This entry determines, by PBE calculations in GPAW 26.7.0, the strain along [0001] under uniaxial stress at which CdZnS2 (P3m1) attains a mean nearest-neighbour distance of 2.3943 Å within 0.0007 Å. I can only run calculations at the following settings: -3.6, -2.4, -1.2 and 0 %.

I start at -1.2 % and obtain 2.4037 Å. So far the result is too high. It is known that stretching a crystal usually moves its atoms apart. This points me to -3.6 %, and that run gives 2.3946 Å. This result lies close enough to 2.3943 Å, and the search ends after two runs.